Which of 14 crystals that contain cobalt has a maximum zone-centre phonon frequency without LO shift of 337.4 cm⁻¹, within 8.0 cm⁻¹? We calculate the maximum zone-centre phonon frequency without LO shift with MACE-MPA-0 in MACE, one candidate at a time. Each candidate comes with a known mean atomic mass, listed here:

\begin{tabular}{lrr}
\hline
candidate & structure & mean atomic mass (u) \\
\hline
CoRu3Si2Ge2 & Pm & 70.4 \\
MnCo2Si & Heusler & 50.2 \\
FeCo7 & Cmm2 & 58.5 \\
Fe4Co3 & R-3m & 57.2 \\
AlCoCu & I4mm & 49.8 \\
Nb2Co5Ir & Amm2 & 84.1 \\
CrCoCl2F2 & Cmmm & 36.6 \\
CoNiB2 & P4/mmm & 34.8 \\
Co2Cu & I4/mmm & 60.5 \\
Co6NiPd & Pmm2 & 64.8 \\
GaCo4Ni3 & P4/mmm & 60.2 \\
Ta3Co7Mo3 & R3m & 95.6 \\
ScCo4Si & P-6m2 & 51.5 \\
CoAgAu2Sn4 & P2/m & 129.4 \\
\hline
\end{tabular}

We can lean on earlier results for crystals that contain cobalt. In those, crystals with a higher mean atomic mass mostly had a lower maximum zone-centre phonon frequency without LO shift. The choice follows this trend.

The first candidate is ScCo4Si. Its maximum zone-centre phonon frequency without LO shift comes out as 404.3 cm⁻¹. Too high. The next candidate should have a higher mean atomic mass. We choose CoRu3Si2Ge2, whose mean atomic mass is 70.4 u, and get 339.1 cm⁻¹. This is the crystal we were looking for.